## Searching indium-doped crystals that contain oxygen for a target change in volume per atom

We search among 15 indium-doped crystals that contain oxygen for one with a change in volume per atom of 2.98 % within 0.30 %, computing one candidate at a time with r2SCAN in VASP.

For each candidate, the distance to the site's neighbours is known from earlier calculations. The table lists these values.

| candidate | crystal structure | defect | mean distance to neighbours (Å) |
|---|---|---|---|
| Al2CdSO3 | R-3m | In-doped, cell of 28 atoms | 2.2322 |
| Cr2CoO4 | spinel | In-doped, cell of 28 atoms | 2.0611 |
| Ba2ZrSnO6 | P4/mmm | In-doped, cell of 40 atoms | 2.1475 |
| TiMnO3 | R-3 | In-doped, cell of 40 atoms | 2.1631 |
| LuAl3O6 | R3 | In-doped, cell of 40 atoms | 2.1910 |
| Pb3O4 | Pbam | In-doped, cell of 28 atoms | 2.2142 |
| Sr2HfSnO6 | I4/m | In-doped, cell of 40 atoms | 2.1254 |
| AlAgO2 | R-3m | In-doped, cell of 28 atoms | 2.1315 |
| HfZn2SnO6 | R3 | In-doped, cell of 40 atoms | 2.1149 |
| Zr2HfTiO8 | I-4 | In-doped, cell of 48 atoms | 2.0568 |
| LaNbSi2O8 | I-4m2 | In-doped, cell of 48 atoms | 2.0264 |
| SiGe3O8 | P2 | In-doped, cell of 24 atoms | 2.0988 |
| ZnSiO3 | R3m | In-doped, cell of 35 atoms | 2.1731 |
| Al2CdSnO6 | P-3m1 | In-doped, cell of 40 atoms | 2.1645 |
| Zn2SiO4 | I-42d | In-doped, cell of 28 atoms | 2.0376 |

Among indium-doped crystals that contain oxygen, a larger distance to the site's neighbours has mostly gone together with a smaller change in volume per atom in earlier results, and the search makes use of this.

The search opens with In-doped Sr2HfSnO6. Its change in volume per atom is 0.99 %.

The result lies below the target. We move to a smaller distance to the site's neighbours and choose In-doped Cr2CoO4 (2.0611 Å), which yields 3.14 %.

For In-doped Cr2CoO4 the value is 3.14 %, close enough to 2.98 %. The search takes two runs.